Goal: find the biaxial strain in the (001) plane at which the minimum direct gap of Si5GeN8 (Pm) reaches 5.340 eV, within 0.030 eV. Calculations with HSE06@PBE in GPAW answer this. The crystal structures had been relaxed with PBEsol before these calculations. We can run at -1.5, 0, +1.5 and +3 %, nothing in between.

A first calculation at 0 % yields 5.787 eV. The value is above the target. A single run says nothing about direction, so +1.5 % is tried as well and gives 5.601 eV. Following a straight line through the last two runs, about +3.6 % should hit the target. At +3 %, the nearest setting available, the result is 5.356 eV. This is within the tolerance, so the search ends.